**Adjusting the biaxial strain in the (0001) plane to obtain the required mean nearest-neighbour distance in AlAs (wurtzite)**

For AlAs (wurtzite), the biaxial strain in the (0001) plane is sought at which the mean nearest-neighbour distance equals 2.443 Å within 0.002 Å. The search uses SevenNet-0 as implemented in SevenNet 0.13.0. Runs may be carried out at -3, -1.5, 0, +1.5 and +3 %, and at no other settings.

Run one is made at 0 % and gives 2.484 Å. The value so far is too high. Since stretching a crystal usually moves its atoms apart, the next setting lies on the side this indicates, and -1.5 % gives 2.462 Å. Fitting a straight line to the last two results puts the target at roughly -2.8 %. The closest setting that can be used is -3 %, and it gives 2.443 Å. That lies within tolerance of the target of 2.443 Å, and the search stops after three runs.